To find the thickness of a film with (11-20) faces for which the minimum direct gap of ZnSiN2 (P3m1) is 2.301 eV (within 0.009 eV), I ran a series of HSE06@PBE calculations in GPAW 26.7.0. The crystal structures had been relaxed with PBE before these calculations. Only 4.6, 7.7, 10.7 and 13.8 Å can be used as settings.

Starting at 10.7 Å, I obtain 2.364 eV.

This is above the target, and a single run does not show which way to go, so I made a second run at 13.8 Å. It gives 2.303 eV.

The value is within the tolerance, so the search was complete after two runs.